**Finding a target minimum direct gap among crystals that contain indium**

This search goes through 12 crystals that contain indium until one reaches a minimum direct gap of 0.714 eV within 0.100 eV. Calculations use LAK in VASP, one candidate at a time. All calculations start from structures relaxed with PBEsol.

Known values of the mean atomic mass for the candidates:

```
candidate   structure  mean atomic mass (u)
In2Cd3O6          R3m                 60.26
InGaZnO4          R3m                 44.85
ScInN2           Cmmm                 46.95
In2SiGeO7          Cm                 40.21
InAgGe2O6         R-3                 46.39
Al2InN3          C2/m                 35.13
GaIn4Sb2P3         Cm                 86.54
InSi2PO8        I-4m2                 27.50
AlIn2Sb3        I-4m2                103.65
Al2InSb3        I-4m2                 89.01
Sc2AlInO6          R3                 32.77
GaIn4As2P3        R3m                 77.18
```

The choice of candidate follows a trend seen in earlier results for crystals that contain indium: a higher mean atomic mass mostly comes with a smaller minimum direct gap.

The search begins with GaIn4Sb2P3, whose minimum direct gap is 0.237 eV. The value falls short. GaIn4As2P3, with a lower mean atomic mass of 77.18 u, is tried next and gives 0.650 eV. The search therefore ends here, with this crystal as the one sought.